## Screening of crystals of the WC type for a given density of states near the Fermi level

Among 12 crystals of the WC type, one with a density of states near the Fermi level of 1.2 states/eV per atom (tolerance 0.1 states/eV per atom) is sought. Candidates are calculated one by one using PBEsol in ABINIT 10.8.3.

For each candidate, the mean nearest-neighbour distance from earlier calculations is as follows.

| candidate | mean nearest-neighbour distance (Å) |
|---|---|
| LiAg | 2.7598 |
| TiRh | 2.6440 |
| CoRh | 2.5650 |
| TaP | 2.5177 |
| ZrHf | 3.1249 |
| SiC | 2.0815 |
| BP | 2.1736 |
| TaN | 2.2153 |
| SnC | 2.4348 |
| TiAl | 2.8368 |
| WN | 2.1833 |
| AlP | 2.5452 |

In earlier results for crystals of the WC type, mean nearest-neighbour distances and densities of states near the Fermi level mostly moved in the same direction: a larger mean nearest-neighbour distance, a higher density of states near the Fermi level. This trend guides the selection here. SiC is calculated first and gives 0.3 states/eV per atom. Since the result is below target, TiRh is chosen for its larger mean nearest-neighbour distance of 2.6440 Å. It gives 1.5 states/eV per atom. By a linear estimate the target corresponds to a mean nearest-neighbour distance of about 2.5034 Å. The nearest remaining candidate, TaP (2.5177 Å), gives 0.1 states/eV per atom. Linear estimate from the last two points: mean nearest-neighbour distance about 2.6169 Å. The closest remaining candidate is CoRh, at 2.5650 Å, which yields 1.2 states/eV per atom. This crystal meets the target, and no further candidates need to be checked.